# How to tune the band gap of InAg2BS4 (I-4) through the thickness of a film with (100) faces

Our goal is a band gap of 1.350 eV for InAg2BS4 (I-4), within 0.005 eV, and the setting we can change is the thickness of a film with (100) faces. We find it by running PBEsol calculations in SIESTA. Before these calculations, the crystal structures had been relaxed with HSE06. To answer this, we work with a short list of settings: 5.5, 8.3, 11.1 and 13.9 Å. No other settings can be used for the runs.

The search starts at 5.5 Å, where the result is 1.254 eV. With 8.3 Å, the next run gives 1.288 eV. We chose this setting because the first run, made at one end of the range, gave a value that was too low, which leaves only the settings on one side. The last step went the right way but not far enough, so the next run is at 11.1 Å, further on. It gives 1.332 eV. The value moved toward the target without reaching it. The next run goes further, to 13.9 Å, and gives 1.347 eV. This meets the target: at 13.9 Å, the value is 1.347 eV, close enough to 1.350 eV. That took four runs.